Task: find the strain along [0001] under uniaxial stress at which Mg4SiGeO8 (P3m1) has a minimum direct gap of 5.795 eV (tolerance 0.010 eV). Calculations are run with HSE06@PBE in GPAW. The crystal structures had been relaxed beforehand with r2SCAN. The available settings are limited to -1.6, -0.8, 0, +0.8 and +1.6 %.

A first run at 0 % gives 5.914 eV. Result too high. A second setting, -1.6 %, is tested to fix the direction. It gives 6.017 eV.

By a straight line through the two latest results, the target lies at about +1.85 %. The run at +1.6 %, nearest to it, gives 5.789 eV. This is within the tolerance, and the search ends.